The band gap of Sn4Se3S5 (R3m) should come to 1.25 eV, within 0.01 eV. The question is which strain along [1-100] under uniaxial stress achieves this. Runs with HSE06@PBE in GPAW 26.7.0 are used to find out. The geometries were not relaxed in these runs. They had been relaxed with r2SCAN before. The search is limited to -2.25, -1.5, -0.75 and 0 %. Runs cannot be made at any other setting.

At 0 %, the first calculation gives 1.35 eV.

Run one sat at the edge of the available settings. It came out too high. The remaining candidates all lie on one side. Next is −1.5 %. Its value is 1.25 eV. That is close enough to 1.25 eV. No further runs are needed.